### Finding the pressure that gives VPb2Se2ClO8 (P2_1) a chosen minimum direct gap

Using PBEsol in VASP, we look for the pressure that brings the minimum direct gap of VPb2Se2ClO8 (P2_1) to 1.272 eV, within 0.020 eV. Runs are available at 0, 2, 4 and 6 GPa and at no other setting, so the answer must be one of these.

A first calculation at 0 GPa gives 1.433 eV.

Our first choice is the setting at one end of the range, and the result is too high. Only one side is left to search. We continue with 4 GPa, which gives 1.146 eV.

A linear estimate from the last two runs points to about 2.2 GPa. We run at 2 GPa, the closest setting we have, and get 1.274 eV.

This result meets the target within the tolerance, and the search ends.